This page records a search among 10 crystals of space group R-3m for a minimum direct gap of 0.513 eV, with a tolerance of 0.060 eV. Each candidate is calculated in turn with PBEsol in the unnamed plane-wave code.

Earlier calculations provide the formation energy for every candidate, shown here.

```
candidate,formation energy (eV/atom)
KBiO2,-1.333
SnPb6Te7,-0.362
RbBiO2,-1.291
LiAsSe2,-0.552
Zr2Hf2GeO10,-2.989
NaBiO2,-1.319
LiBiO2,-1.341
ZrHfO4,-3.485
Sc4InN5,-1.601
Cs2Ge2O3,-1.443
```

Among crystals of space group R-3m, a higher formation energy has mostly gone with a smaller minimum direct gap in earlier results. We use this to choose the next candidate. We start with LiAsSe2, which gives 1.144 eV. The result is too high. Choosing a higher formation energy, we take SnPb6Te7, whose formation energy is -0.362 eV/atom, and get 0.513 eV. This crystal is the one sought, which ends the search after two runs.